# ScInN2 (P-4m2): finding the biaxial strain in the (001) plane that gives a chosen in-plane stress

Goal: find the biaxial strain in the (001) plane at which ScInN2 (P-4m2) has an in-plane stress of −1.23 GPa (±0.30 GPa). All runs used PBEsol in Quantum ESPRESSO 7.5. Runs are only available at -2, -1, +1 and +2 %.

Starting at +2 %: 2.26 GPa.
Since more stretching needs more tensile stress and the value so far is too high, +1 % is the next setting to try. It gives 1.21 GPa.
A linear estimate from the last two runs points to about −1.3 %, so I ran the nearest setting, −1 %: −1.34 GPa.
Close enough to −1.23 GPa, so that ends the search after three runs.